The task is to find the biaxial strain in the (001) plane that brings the mean nearest-neighbour distance of CuSiP2 (I-42d) to 2.2862 Å, within 0.0010 Å. Each run is a calculation with PET-OMat-S in UPET. Calculations are available only at the following settings: -1.2, 0, +1.2 and +2.4 %.

The first run, at 0 %, gives 2.2715 Å. The current value is too low. We recall that stretching a crystal usually moves its atoms apart. This points to +2.4 % as the next setting, and the calculation gives 2.2856 Å. That value falls within the tolerance, and the search stops here.